A search of crystals that contain niobium for a specified density of states near the Fermi level

From 8 crystals that contain niobium, a crystal is to be identified whose density of states near the Fermi level is 0.38 states/eV per atom, within 0.01 states/eV per atom. The density of states near the Fermi level is obtained one candidate at a time from PBE calculations in VASP.

For each candidate, the volume per atom has already been calculated. The values are as follows.

| candidate | volume per atom (Å³) |
|---|---|
| Ta3NbAl4 (I4/mmm) | 16.813 |
| TiNb (Cmmm) | 17.525 |
| TiTa2Nb2N5 (C2/m) | 10.615 |
| NaNbO2 (P3m1) | 11.681 |
| TaNbN (Cm) | 13.511 |
| Ta2NbGe6 (C222) | 16.423 |
| KSrNb2O6 (P4/mmm) | 13.209 |
| NbVSi2 (Pmmm) | 14.503 |

Earlier results for crystals that contain niobium show that those with a larger volume per atom mostly have a higher density of states near the Fermi level. This guides the choice of candidates.

The first crystal calculated is Ta3NbAl4, with a result of 0.41 states/eV per atom. The result lies above the target. The next choice is therefore Ta2NbGe6, whose volume per atom of 16.423 Å³ is smaller. Its result is 0.39 states/eV per atom. The result matches the target of 0.38 states/eV per atom within the tolerance, so this crystal is the one looked for, found after two runs.